**Searching crystals of the NiAs type for a crystal with the wanted lattice parameter a**

Among 12 crystals of the NiAs type, I look for one with a lattice parameter a of 3.65 Å, within 0.05 Å, calculating one candidate at a time with rSCAN in VASP 6.6.1. Here is the known mean atomic mass of every candidate.

\begin{tabular}{lr}
\hline
candidate & mean atomic mass (u) \\
\hline
NiTe & 93 \\
WN & 99 \\
NiS & 45 \\
PdTe & 117 \\
VN & 32 \\
InN & 64 \\
NbN & 53 \\
NiSb & 90 \\
CrN & 33 \\
ZrN & 53 \\
ZnSe & 72 \\
MgSe & 52 \\
\hline
\end{tabular}

Among crystals of the NiAs type, a higher mean atomic mass mostly goes with a larger lattice parameter a, according to earlier results. That guides which candidate I try.

1. My first calculation is for MgSe and gives 3.84 Å.
2. That is too high, so I take a crystal with a lower mean atomic mass next: CrN, whose mean atomic mass is 33 u. It gives 2.69 Å.
3. The value is too low. Next is NiS, with a higher mean atomic mass of 45 u, and it gives 3.41 Å.

The search stops here. Going by the results and the rule that guides the search, the crystal we want has a mean atomic mass from 45 u to 52 u. No remaining candidate falls there, and the nearest value I find is 3.84 Å, for MgSe.